Target minimum direct gap: a search over crystals that contain indium

Target: a minimum direct gap of 2.39 eV, within 0.05 eV, among 12 crystals that contain indium. Candidates are computed one by one using PBE+D3 in VASP. Earlier calculations give the volume per atom of each candidate:

```json
[
  {"candidate": "In5AsP4 (I-4)", "volume per atom (Å³)": 26.459},
  {"candidate": "In4TeSe2S (P3m1)", "volume per atom (Å³)": 30.655},
  {"candidate": "AlIn2SbP2 (Imm2)", "volume per atom (Å³)": 26.899},
  {"candidate": "InTe (P6_3/mmc)", "volume per atom (Å³)": 36.576},
  {"candidate": "Na2InAgO2 (I4mm)", "volume per atom (Å³)": 17.416},
  {"candidate": "AlInO3 (R3c)", "volume per atom (Å³)": 10.394},
  {"candidate": "Al3Ga2InAs6 (P31m)", "volume per atom (Å³)": 24.012},
  {"candidate": "InCuO2 (P6_3/mmc)", "volume per atom (Å³)": 14.052},
  {"candidate": "LiInTe2 (I-42d)", "volume per atom (Å³)": 32.426},
  {"candidate": "Ga3InSe4 (P3m1)", "volume per atom (Å³)": 26.296},
  {"candidate": "AlInP2 (R3m)", "volume per atom (Å³)": 23.055},
  {"candidate": "InSe (P-6m2)", "volume per atom (Å³)": 29.982}
]
```

For crystals that contain indium, earlier results mostly pair a larger volume per atom with a smaller minimum direct gap, and this guides the search.

The search begins with Na2InAgO2, at 1.25 eV.

Too low. Next is AlInO3, with the smaller volume per atom of 10.394 Å³, giving 2.36 eV.

The result is within tolerance, so this is the crystal sought, and the search ends after two runs.